Target: a maximum zone-centre phonon frequency without LO shift of 795.56 cm⁻¹ for SrTiO3 (I4/mcm), to within 2.00 cm⁻¹. Variable: biaxial strain in the (001) plane. Calculations: PBE, VASP. Calculations are available only at -3, -2, -1 and 0 %.

Starting at -3 %, the value obtained is 824.77 cm⁻¹. The value from the first run, taken at the outermost setting, was too high. This left one side of the range open, and -1 % was tried next, with the result 799.60 cm⁻¹. The target has not yet been reached in this direction. At 0 %, further on, the value is 789.77 cm⁻¹. Between the adjacent settings -1 % and 0 % the result passes the target 795.56 cm⁻¹, but neither value is within the tolerance. The nearest result belongs to -1 % and is 799.60 cm⁻¹. Interpolating linearly, the target would be reached at about -0.6 %.